The question here is which of 15 crystals of space group I-42m has a band gap of 0.980 eV, to within 0.060 eV. I calculated the band gap of the candidates one after another with PBE+D3, using CP2K 2026.2.

The following table gives the previously calculated volume per atom for each candidate.

<table>
<tr><th>candidate</th><th>volume per atom (Å³)</th></tr>
<tr><td>CaSn2PbO6</td><td>13.613</td></tr>
<tr><td>Cu2ZnSnSe4</td><td>23.365</td></tr>
<tr><td>Li2HgSiTe4</td><td>29.837</td></tr>
<tr><td>Cu2HgSiTe4</td><td>28.087</td></tr>
<tr><td>BaSn2PbO6</td><td>14.539</td></tr>
<tr><td>Zn2InAgSe4</td><td>25.237</td></tr>
<tr><td>Zn2InCuSe4</td><td>23.786</td></tr>
<tr><td>GaAl3As4</td><td>23.259</td></tr>
<tr><td>CdCu2SnS4</td><td>21.370</td></tr>
<tr><td>SrSn2PbO6</td><td>14.017</td></tr>
<tr><td>GaAl3N4</td><td>10.768</td></tr>
<tr><td>Au2HgSiTe4</td><td>30.840</td></tr>
<tr><td>AgIO4</td><td>16.684</td></tr>
<tr><td>Al3GaSb4</td><td>29.852</td></tr>
<tr><td>Ag2HgSiTe4</td><td>31.329</td></tr>
</table>

For crystals of space group I-42m, previous results indicate that the band gap is mostly smaller when the volume per atom is larger. This guided my selection. My first calculation was for Au2HgSiTe4, giving 0.000 eV. That is too low. Moving to a smaller volume per atom, I calculated Cu2ZnSnSe4, whose volume per atom is 23.365 Å³, and found 0.000 eV. Since the result is below the target, the next candidate was AgIO4, with a smaller volume per atom of 16.684 Å³. This gave 0.000 eV. The value falls short of the target. I therefore chose a candidate with a smaller volume per atom, namely GaAl3N4 (10.768 Å³), and obtained 3.454 eV. A linear estimate from the last two results places the target near a volume per atom of 15.005 Å³. The nearest remaining candidate is BaSn2PbO6, with 14.539 Å³, which gave 0.940 eV. This crystal is therefore the one I was looking for.